This section shows how to search a set of 13 films with (010) faces for an ionisation energy of 5.34 eV, within 0.09 eV. The ionisation energy of each candidate is calculated in turn with LDA in CP2K. Before these calculations were made, the structures were relaxed with PBEsol. The table below lists the band gap of each candidate, as known from earlier calculations.

| candidate | crystal structure | film | band gap (eV) |
|---|---|---|---|
| Si2N2O(010) | Cmc2_1 | 11.0 Å | 3.411 |
| Ga2S3(010) | Cc | 9.6 Å | 1.721 |
| ZrTiO4(010) | Pc | 14.9 Å | 2.881 |
| Al2GaBSb2As2(010) | Cm | 10.0 Å | 0.678 |
| Ge5Te2Se2S(010) | Cm | 8.0 Å | 0.706 |
| Al5InAs3P3(010) | Cm | 17.9 Å | 0.893 |
| Al2GaIn3As3P3(010) | Cm | 12.3 Å | 1.093 |
| AlBN2(010) | Pmc2_1 | 10.0 Å | 2.082 |
| Al3InN4(010) | Cm | 4.8 Å | 1.117 |
| ScGa2InN4(010) | – | 12 Å, Sc at the surface | 1.007 |
| ScAlCu2O4(010) | C2/m | 4.5 Å | 1.775 |
| AlB3As2P2(010) | Cm | 3.4 Å | 1.345 |
| CsHClF(010) | Ima2 | 3.4 Å | 4.806 |

Among films with (010) faces, a larger band gap has mostly gone together with a higher ionisation energy in earlier results. This helps us decide which candidate to try next.

Our starting candidate is ZrTiO4(010), whose ionisation energy is found to be 7.49 eV. We are above the target, so we look for a smaller band gap. The choice falls on Al2GaBSb2As2(010), with 0.678 eV, which gives 5.18 eV. If we draw a straight line through the last two results, we expect the target near a band gap of 0.831 eV. The closest remaining crystal is Al5InAs3P3(010) (0.893 eV), which yields 5.37 eV. This is the crystal we were looking for, and the search ends here after three runs.